Question: what pressure gives Lu (hcp) a density of 11.065 g/cm³, within 0.020 g/cm³? Runs at several settings with PET-OMAD-S in UPET answer it. Only the following settings can be run: 0, 0.5, 1 and 1.5 GPa.

The first run, at 0 GPa, gives 10.744 g/cm³. Current value: too low. Because pressure raises the density, the search moves toward 1 GPa. Result: 10.964 g/cm³. A linear estimate through the two latest runs points to about 1.46 GPa. Taking the nearest setting, 1.5 GPa, we obtain 11.070 g/cm³. The result falls within the tolerance. No further runs are needed.

The table below lists all runs described above, in the order in which they were made.

| pressure (GPa) | density (g/cm³) |
|---|---|
| 0 | 10.744 |
| 1 | 10.964 |
| 1.5 | 11.070 |